There are 14 crystals that contain antimony to choose from, and the one wanted has a band gap of 2.98 eV, to within 0.08 eV. Its band gap is found by calculations with WC in GPAW, done for one candidate after another. A separate method, r2SCAN, was used to relax the crystal structures before these calculations were made.

Each candidate's mean atomic mass is known in advance and appears in the table below.

| candidate | structure | mean atomic mass (u) |
|---|---|---|
| NaSbO3 | R-3 | 39 |
| Al3GaSb3As | Pm | 74 |
| Al3GaSb4 | Pm | 80 |
| Ga4GeSb2Te | Cm | 90 |
| SrZrNi2Sb2 | R3m | 90 |
| BiSbO4 | Cmmm | 66 |
| TiCoSb | half-Heusler | 76 |
| Al2GaSb3 | I-4m2 | 81 |
| SrCaGaSbO6 | I-4 | 42 |
| Al4SbP3 | Cm | 40 |
| Al3SbAs2 | Imm2 | 59 |
| Al2InSb3 | Imm2 | 89 |
| Sr6BiSbN2 | Fm-3m | 88 |
| TlSb2 | P6/mmm | 149 |

For crystals that contain antimony, previous calculations suggest that a higher mean atomic mass usually goes together with a smaller value of the band gap. The search made use of this trend.

The search starts with BiSbO4, which gives 0.90 eV. The result lies below the target, so NaSbO3 is tried next, as its mean atomic mass is lower (39 u). It gives 2.96 eV. This matches the target of 2.98 eV within the tolerance, so the search among the crystals ends here.